We look for the biaxial strain in the (11-20) plane that brings the mean nearest-neighbour distance of Al2CS (P3m1) to 2.0157 Å within 0.0010 Å, using MACE-MPA-0 in MACE. Runs are possible at -2.4, -1.6, -0.8 and 0 %, and at no other setting.

The first run, at 0 %, gives 2.0315 Å. The current result is too high. We use the fact that stretching a crystal usually moves its atoms apart and choose -1.6 % as the next setting. This run gives 2.0185 Å. Still short of the target, we step further to -2.4 %, which returns 2.0126 Å. We find no setting that satisfies the tolerance. The target 2.0157 Å falls between the results of the adjacent settings -2.4 % and -1.6 %. The nearer one is -1.6 %, at 2.0185 Å, and a straight line through both results crosses the target at about -1.98 %.